We are looking among 16 films with (110) faces for one with an electron affinity of 4.6 eV, give or take 0.2 eV. Each candidate is calculated separately with PBE in ABINIT. For each candidate, the band gap is already known from earlier calculations, as listed here.

| candidate | crystal structure | film | band gap (eV) |
|---|---|---|---|
| NaLiSi4N6(110) | – | 9 Å, Na at the surface | 3.072 |
| AgGaS2(110) | I-42d | 6.1 Å | 1.932 |
| InP(110) | zinc blende | 8.4 Å | 1.222 |
| Si(110) | Ia-3 | 7.1 Å, H-capped | 1.119 |
| Al5As3P2(110) | – | 10 Å, P at the surface | 0.833 |
| MgO(110) | rock salt | 6.0 Å | 1.978 |
| BN(110) | zinc blende | 3.8 Å | 0.504 |
| PbS(110) | rock salt | 4.2 Å | 1.781 |
| Li5H2I3(110) | – | 11 Å, H at the surface | 2.713 |
| CdO(110) | zinc blende | 9.1 Å | 0.552 |
| SnS(110) | Pnma | 5.7 Å | 0.973 |
| LiH(110) | rock salt | 11.4 Å | 3.077 |
| GaP(110) | zinc blende | 11.7 Å | 1.210 |
| SiO2(110) | I-42d | 8.9 Å | 3.614 |
| SiC(110) | zinc blende | 20.1 Å, H-capped | 1.551 |
| K4Na2Te3(110) | – | 8 Å, K at the surface | 1.775 |

In earlier results for films with (110) faces, the electron affinity was mostly smaller where the band gap was larger. This tells us which candidate to try next.

First up is BN(110), which gives 5.7 eV. That is too high, so the next pick has a larger band gap: InP(110), at 1.222 eV. It gives 4.0 eV. A linear estimate through the last two points suggests a band gap near 0.969 eV. SnS(110), with 0.973 eV, is the nearest candidate left, and it gives 4.3 eV. A straight line through the last two results puts the target at a band gap of about 0.724 eV. The nearest remaining candidate is Al5As3P2(110), at 0.833 eV, and it gives 4.6 eV. The search stops with this crystal, since it is the one we were looking for.